Using the unnamed code with r2SCAN, we search for the pressure that brings the density of LuH2 (fluorite) to 9.44 g/cm³ within 0.04 g/cm³. Calculations are available only at 0, 2, 4 and 8 GPa.

We start at 4 GPa and obtain 9.81 g/cm³. 0 GPa is chosen next because the value is too high and pressure raises the density. This run gives 9.45 g/cm³. No further adjustment is required, as this result meets the tolerance.